The aim is to find, among 13 crystals that contain indium, one with a band gap of 1.903 eV, within 0.080 eV. Candidates are calculated one after the other with PBEsol in VASP 6.6.1. From earlier calculations, the formation energy is known for each candidate. The values are:

| candidate | formation energy (eV/atom) |
|---|---|
| BaZrIn6 (P4/mmm) | −0.26 |
| Al4InSb2P3 (Cm) | −0.28 |
| Al2InB3N6 (P31m) | −0.69 |
| Ga5InSb6 (P3m1) | −0.10 |
| Sc3GaInN5 (Imm2) | −1.21 |
| ScGa2InO6 (P3m1) | −2.19 |
| GaIn2As2P (P3m1) | −0.23 |
| Ba3Zr3In2N2 (P-4m2) | −0.41 |
| In5BP2N4 (P3m1) | 0.01 |
| CsInI4 (Cmmm) | −0.96 |
| YGa2In3N6 (P3m1) | −0.23 |
| ZnIn2Se3S (Cm) | −0.58 |
| CuInS2 (P6_3/mmc) | −0.38 |

For crystals that contain indium, earlier results link a higher formation energy to a smaller band gap in most cases. Candidates are chosen with this in mind. The calculation for Ga5InSb6 comes first and yields 0.000 eV. Below target, so the next candidate is Sc3GaInN5, with a lower formation energy of −1.21 eV/atom. It gives 1.098 eV. A straight line through the two latest results gives a formation energy of about −2.02 eV/atom. ScGa2InO6 comes nearest with −2.19 eV/atom, and its result is 1.951 eV. With this result inside the tolerance, the crystal is identified and the search is complete after three runs.